## Selecting from crystals of space group R-3m by maximum zone-centre phonon frequency without LO shift

This search aimed to find, among 10 crystals of space group R-3m, one whose maximum zone-centre phonon frequency without LO shift came within 20 cm⁻¹ of 621 cm⁻¹. Each candidate was calculated in turn with PET-MAD-S 1.6 using UPET 0.3.1.

Before the search, the mean nearest-neighbour distance of every candidate was available from earlier work, and these values were tabulated as follows.

| candidate | mean nearest-neighbour distance (Å) |
|---|---|
| KScTe2 | 3.092 |
| ZrMoN2 | 2.225 |
| ScVN2 | 2.112 |
| Mo2P2O | 2.097 |
| TaVSi2 | 2.468 |
| AlAuTe2 | 2.882 |
| MgAl2As2 | 2.567 |
| AgAuCl2 | 2.783 |
| TiCu | 2.700 |
| Nb5C2N3 | 2.205 |

In selecting candidates, I relied on the trend found earlier for crystals of space group R-3m: those with a larger mean nearest-neighbour distance mostly showed a lower maximum zone-centre phonon frequency without LO shift.

Starting with TiCu, the maximum zone-centre phonon frequency without LO shift was found to be 264 cm⁻¹. This was too low, so a crystal with a smaller mean nearest-neighbour distance was tried next: ScVN2, with a mean nearest-neighbour distance of 2.112 Å. It gave 650 cm⁻¹. Based on a linear estimate from the last two results, the target corresponded to a mean nearest-neighbour distance of about 2.156 Å. Next came Nb5C2N3, the nearest remaining candidate (2.205 Å), which gave 610 cm⁻¹. The search therefore ended with this crystal, which came within the tolerance of the target.